This entry records a search over share of Y replaced by Lu for YN (rock salt). The target is a Young's modulus of 314.26 GPa, within 3.00 GPa, and each run is a PBE calculation in VASP. The available runs cover 0, 25, 50 and 100 % and nothing in between.

At 100 % the result is 343.87 GPa.

My first run used a setting at one end of the available range, and the value came out too high. That left only the settings on one side. I ran 50 % next, and it gave 313.72 GPa.

This result meets the target within the tolerance, and two runs were enough.

An interpolation between the runs puts exactly 314.26 GPa at about 50.9 %.